The aim is to find, among 14 crystals that contain rubidium, a crystal whose Debye temperature is 147.7 K to within 20.0 K. Candidates are calculated one after another using SevenNet-l3i5+D3(BJ) in SevenNet. The table below lists the volume per atom of each candidate, taken from previous calculations.

| candidate | structure | volume per atom (Å³) |
|---|---|---|
| CsRbCl2 | P4/mmm | 33.097 |
| RbHf2AlS5O | Amm2 | 22.587 |
| Rb3Mo2Cl9 | P6_3/mmc | 27.237 |
| Cs3Rb5O4 | Cm | 32.917 |
| RbInH8N4 | P4/n | 11.138 |
| RbHf2AlSO5 | Pmmm | 16.267 |
| Rb2TaNbO6 | I4mm | 16.672 |
| Cs3RbO2 | R-3m | 33.836 |
| Rb3W2Cl9 | P6_3/mmc | 26.718 |
| RbNaTa2O6 | P4/mmm | 12.858 |
| Rb3Cr2Cl9 | P6_3/mmc | 26.643 |
| RbGaH8N4 | P4/n | 10.267 |
| RbHf2AlO6 | P4/mmm | 14.433 |
| RbHf2AlS4O2 | Cmmm | 20.417 |

In earlier results for crystals that contain rubidium, the volume per atom and the Debye temperature mostly move in opposite directions, so that a larger volume per atom tends to accompany a lower Debye temperature. This informs the choice of candidate.

The first candidate is Rb2TaNbO6, with a Debye temperature of 307.5 K.

Since the value exceeds the target, the next candidate has a larger volume per atom. This is Rb3Cr2Cl9 (26.643 Å³), which yields 171.3 K.

Drawing a straight line through the last two points gives a volume per atom of approximately 28.371 Å³. Among the candidates not yet calculated, Rb3Mo2Cl9 (27.237 Å³) is nearest, and it gives 153.0 K.

With this result inside the tolerance, the crystal is identified and the search stops.